This section seeks the share of Au replaced by Co that brings the volume per atom of ThAu2 (P6/mmm) to 19.75 Å³ within 0.20 Å³, using a series of PET-OMat-S calculations in UPET. The set of settings at which calculations were possible is limited to 0, 25, 50, 75 and 100 %.

The search begins at 100 %, where the value obtained is 17.86 Å³.

A value that is too low at an extreme setting leaves only one direction open. Accordingly, 75 % was examined next, and it gave 19.73 Å³.

With this result inside the tolerance, the search is complete after two runs.